At which thickness of a film with (110) faces the band gap of AlAs (zinc blende) reaches 1.505 eV, within 0.050 eV, is determined below by a series of r2SCAN calculations in GPAW. The available runs are restricted to the settings 4, 8, 12 and 16.1 Å.

A first calculation at 4 Å gives 2.341 eV. Because the initial run was made at the extreme setting and its value was too high, the search could continue in one direction only. At 8 Å the value is 1.533 eV. The result agrees with the target of 1.505 eV within the tolerance, so no further run is needed.